We are looking for a crystal among 12 crystals that contain silicon whose density is 4.6 g/cm³, give or take 0.3 g/cm³. Each candidate is calculated separately with MS2 in GPAW.

Each candidate comes with a known mean atomic mass, listed below.

```
candidate       structure  mean atomic mass (u)
TaNiSi       half-Heusler                 89.24
Si5Pb                P3m1                 57.94
Si4GeC3             P-43m                 27.63
HfPtSi       half-Heusler                133.89
SiO2             P4_12_12                 20.03
Ni3PtSi4               Pm                 60.44
SiGeSn2             P-4m2                 84.53
Hf2CoPt2Si4          Imm2                102.05
NbRhSi       half-Heusler                 74.63
NiRuSi4              C2/m                 45.35
Ca3SiO              Pm-3m                 32.86
Si3N4               Fd-3m                 20.04
```

We can use a trend from earlier results here. For crystals that contain silicon, those with a higher mean atomic mass mostly also have a higher density.

1. The first candidate is HfPtSi, and its density comes out as 12.1 g/cm³.
2. That is too high, so we move to a crystal with a lower mean atomic mass: Si5Pb, at 57.94 u. It gives 4.2 g/cm³.
3. Drawing a straight line through the last two points, we expect the target near a mean atomic mass of 61.79 u. We pick Ni3PtSi4 (60.44 u), the nearest remaining, and get 7.9 g/cm³.

The search stops here with no hit. Judging from the results and the selection rule, the mean atomic mass of the wanted crystal should lie between 57.94 u and 60.44 u, and no candidate left on the list has a mean atomic mass in that window. For reference, the nearest value came from Si5Pb: 4.2 g/cm³.